I ask which of 10 crystals that contain iridium has a formation energy of −0.19 eV/atom, within 0.02 eV/atom, and calculate the formation energy for one candidate at a time with PBE in VASP 6.6.1.

From earlier calculations, the candidates have the mean nearest-neighbour distances shown here.

```json
[
  {"candidate": "CeFeIrP2", "structure": "I-4m2", "mean nearest-neighbour distance (Å)": 2.46},
  {"candidate": "Co2IrSi6", "structure": "I4/mmm", "mean nearest-neighbour distance (Å)": 2.34},
  {"candidate": "Al5CuIr", "structure": "P-6m2", "mean nearest-neighbour distance (Å)": 2.65},
  {"candidate": "Co2PtIrSi4", "structure": "Pm", "mean nearest-neighbour distance (Å)": 2.31},
  {"candidate": "BaCuIrAs2", "structure": "I-4m2", "mean nearest-neighbour distance (Å)": 2.68},
  {"candidate": "PdIrSi", "structure": "P-62m", "mean nearest-neighbour distance (Å)": 2.43},
  {"candidate": "PdIr3SiGe", "structure": "Pmma", "mean nearest-neighbour distance (Å)": 2.50},
  {"candidate": "AlCuIr", "structure": "Fmmm", "mean nearest-neighbour distance (Å)": 2.52},
  {"candidate": "In2Ir", "structure": "Fddd", "mean nearest-neighbour distance (Å)": 2.76},
  {"candidate": "IrRu3Si4", "structure": "Pm", "mean nearest-neighbour distance (Å)": 2.45}
]
```

In earlier results for crystals that contain iridium, crystals with a larger mean nearest-neighbour distance mostly had a higher formation energy. I rely on this when picking the next candidate. For Co2PtIrSi4, the first candidate, the result is −0.62 eV/atom. Too low. I therefore pick AlCuIr, whose mean nearest-neighbour distance is larger at 2.52 Å, and obtain −0.08 eV/atom. To bring the value down I take CeFeIrP2, whose mean nearest-neighbour distance of 2.46 Å is smaller. It yields −0.94 eV/atom. On a straight line through the last two results the target lies at a mean nearest-neighbour distance of about 2.51 Å, so I go to PdIr3SiGe, which comes nearest among the rest at 2.50 Å. It yields −0.20 eV/atom. The search is complete after four runs, since this is the crystal sought.